The runs below seek the strain along [010] under uniaxial stress at which ZrHf3O8 (Pmm2) has a band gap of 4.338 eV, within 0.006 eV. All of them were carried out with PBE in VASP 6.6.1. Because runs are possible only at 0, +1, +2 and +3 %, any setting outside this list lies beyond what the data set can address.

At +1 %, the starting point, the calculation yields 4.380 eV.

The value is above the target. Since one run alone does not tell in which direction to go, a second one follows at +2 %, giving 4.335 eV. This is within the tolerance of the target, so the search ended here after two runs.